### Finding the biaxial strain in the (0001) plane that gives SiSnC2 (R3m) a target band gap

We want the biaxial strain in the (0001) plane at which SiSnC2 (R3m) has a band gap of 1.00 eV, give or take 0.01 eV. The runs below use PBEsol in Elk 10.4.9. For this one, runs can be done at 0, +0.8, +1.6 and +2.4 % and nowhere in between.

I started at 0 %, which gives 0.89 eV. The first run already used the setting at the end of the range, and the value came out too low. That leaves only the settings on one side to try, so the next run was +1.6 %. It gave 1.01 eV. That is within the tolerance, so the search stops here.